# Search for the biaxial strain in the (010) plane at which Ta2O5 (C2/c) reaches a target volume per atom

Runs with PBEsol in Quantum ESPRESSO 7.5 determine at which biaxial strain in the (010) plane the volume per atom of Ta2O5 (C2/c) comes to 12.26 Å³, within 0.02 Å³. Calculations can be run at 0, +0.75, +1.5 and +2.25 % only.

The first run, at 0 %, gives 11.95 Å³.

So far the result is too low, and because stretching a crystal usually gives it more volume, the search moves to +0.75 %: 12.06 Å³.

A linear estimate through the last two results gives about +2.11 %. Nearest available is +2.25 %: 12.26 Å³.

This is within the tolerance. The search is complete after three runs.